**Finding the pressure that sets the band gap of SiC (wurtzite)**

We look for the pressure at which SiC (wurtzite) has a band gap of 1.99 eV, within 0.01 eV. The runs use PBEsol in Quantum ESPRESSO. The search is limited to 0, 5, 10 and 20 GPa. Runs at other settings are not possible.

First run: 0 GPa, giving 2.12 eV. After a first run at the end of the range that came out too high, only one direction is left. 10 GPa gives 2.05 eV. The linear estimate is about 18.6 GPa. We use 20 GPa, the nearest setting, and obtain 1.98 eV. The value is close enough. The search ends after three runs.